**The pressure at which PtSe2 (CdI2 type) reaches a target Fermi velocity**

At which pressure does the Fermi velocity of PtSe2 (CdI2 type) reach 4.740 ×10⁵ m/s, within 0.020 ×10⁵ m/s? PBE+D3(BJ) calculations in VASP 6.6.1 answer this. Runs are possible at 0, 1, 2 and 3 GPa, and at no other setting.

The first run, at 0 GPa, gives 4.600 ×10⁵ m/s. We start at the end of the available settings, and the value comes out too low. The remaining settings all lie on one side, so we take 1 GPa next and find 4.741 ×10⁵ m/s. That is close enough to the target 4.740 ×10⁵ m/s, and the search ends. It takes two runs in total. Between the runs, an interpolation places the exact value of 4.740 ×10⁵ m/s near 0.99 GPa.